## Solution sheet: number of layers and the band gap of ZrS2 (CdI2 type)

We look for the number of layers that brings the band gap of ZrS2 (CdI2 type) to 0.78 eV. A deviation of 0.01 eV is allowed. The method is LDA (VWN), in FLEUR. The structures come from an earlier relaxation with PBE+D3(BJ). Runs are possible only at 1, 2, 3 and 4 layers.

The calculation at 1 layer comes first. It gives 0.98 eV. Run one used an end setting and came out too high. That leaves settings on one side only. Next is 3 layers, which gives 0.85 eV. The direction was right, but the step was too short. So we go on to 4 layers. The result is 0.78 eV. This is within the tolerance of the target value. We stop here after three runs.